Problem: which of 11 crystals of space group Fmmm has a degree of spin polarisation near the Fermi level of 14.41 %, within 2.00 %? I calculate the degree of spin polarisation near the Fermi level with PBE in SIESTA 5.4.2, one candidate at a time. The structures used here had already been relaxed with PBEsol. I use the known mean atomic mass of the candidates, given in the following table.

<table>
<tr><th>candidate</th><th>mean atomic mass (u)</th></tr>
<tr><td>MnFe2</td><td>55.5</td></tr>
<tr><td>NbMnB</td><td>52.9</td></tr>
<tr><td>Fe2Co3Ni3</td><td>58.1</td></tr>
<tr><td>VMnB</td><td>38.9</td></tr>
<tr><td>MnFe2Co2</td><td>56.9</td></tr>
<tr><td>MnGa2Hg2</td><td>119.1</td></tr>
<tr><td>FeCoB</td><td>41.9</td></tr>
<tr><td>FeNi</td><td>57.3</td></tr>
<tr><td>FeNiB</td><td>41.8</td></tr>
<tr><td>Fe2Co3Pt3</td><td>109.2</td></tr>
<tr><td>Fe2Co3Pd3</td><td>76.0</td></tr>
</table>

Earlier results for crystals of space group Fmmm show that those with a higher mean atomic mass mostly have a higher degree of spin polarisation near the Fermi level. I use this to choose the next candidate.

1. I begin with MnGa2Hg2 and get a degree of spin polarisation near the Fermi level of 61.47 %.
2. The result is above the target. Next I try Fe2Co3Pd3, whose mean atomic mass is lower (76.0 u), and obtain 68.90 %.
3. This is against the rule of thumb: Fe2Co3Pd3 lies further from the target. Other factors besides the mean atomic mass matter, so I keep searching. To bring the value down I need a lower mean atomic mass, so I calculate VMnB (38.9 u) and find 0.89 %.
4. The straight line through the last two results crosses the target at a mean atomic mass of about 46.3 u. I therefore calculate FeCoB (41.9 u), which gives 21.31 %.
5. To bring the value down I need a lower mean atomic mass, so I calculate FeNiB (41.8 u) and find 13.49 %.

This crystal is the answer, and I need no further candidates.